**Search among crystals that contain aluminium for a set density**

We search 12 crystals that contain aluminium for a density of 3.2 g/cm³, allowing 0.3 g/cm³. The density of each candidate is computed separately with r2SCAN+rVV10 in the unnamed plane-wave code.

The following table gives the known mean atomic mass for all candidates.

```
candidate,structure,mean atomic mass (u)
Ta6AlNi,Pm-3,146.42
AlBN2,Amm2,16.45
Al5Ir,I4/mcm,54.52
Mg2AlAgS4,I-42m,38.96
BaTa2Al2Pb3O12,I4mm,68.34
AlP,wurtzite,28.98
TaAlFe2,Heusler,79.91
Al2AsP,R3m,39.96
TaNbAl2Pb4O12,I4/mmm,67.43
Al2CoRu,Heusler,53.49
AlSiTe,R-3m,60.89
Ta2Al3Ni,P6_3/mmc,83.59
```

Earlier results for crystals that contain aluminium show that those with a higher mean atomic mass mostly have a higher density. This guides the choice of candidates. The first candidate is Ta6AlNi, and its density comes out as 14.6 g/cm³. The result exceeds the target. We move to a lower mean atomic mass and take Al2CoRu (53.49 u), which yields 7.3 g/cm³. To bring the value down, the next candidate has a lower mean atomic mass. This is AlBN2 at 16.45 u, giving 2.6 g/cm³. From the last two results, a linear estimate points to a mean atomic mass of roughly 21.18 u. Among those left, AlP is closest with 28.98 u. It returns 2.4 g/cm³. Against the rule of thumb, AlP took the value further from the target. The mean atomic mass alone does not decide the outcome, and we go on. To raise the value, the next candidate has a higher mean atomic mass. This is Mg2AlAgS4 at 38.96 u, giving 3.0 g/cm³. With this, the crystal that was looked for is found.